## Screening of crystals of space group I-4m2 for a set band gap

r2SCAN+rVV10 calculations in VASP 6.6.1 are run one candidate at a time to find which of 13 crystals of space group I-4m2 has a band gap of 3.214 eV, within 0.100 eV.

Values of the volume per atom from earlier calculations are collected below for all candidates.

| candidate | volume per atom (Å³) |
|---|---|
| Ti2CO2 | 12.422 |
| GaSi | 16.670 |
| GeBi2Se4 | 27.258 |
| TaCoNiSi2 | 12.480 |
| BaMgIn3 | 28.999 |
| Ga3As2P | 21.687 |
| LaNbSi2O8 | 11.778 |
| GeSb2Te4 | 31.315 |
| Al3As2P | 21.916 |
| In3As2P | 27.260 |
| ZrHfGe2O8 | 11.701 |
| Si2CO2 | 10.473 |
| GeSb2S4 | 22.699 |

The choice is guided by earlier results for crystals of space group I-4m2: those with a larger volume per atom mostly have a smaller band gap.

The search begins with Al3As2P, which gives 1.738 eV. Since the result is too low, GaSi is chosen for its smaller volume per atom (16.670 Å³). It gives 0.000 eV. The result for GaSi moved away from the target, against the rule of thumb, so volume per atom is not all that counts. The search goes on. Si2CO2 follows, as its volume per atom of 10.473 Å³ is smaller and the last result was too low. The result is 3.185 eV. This is within the tolerance of the target, so this crystal is the one sought.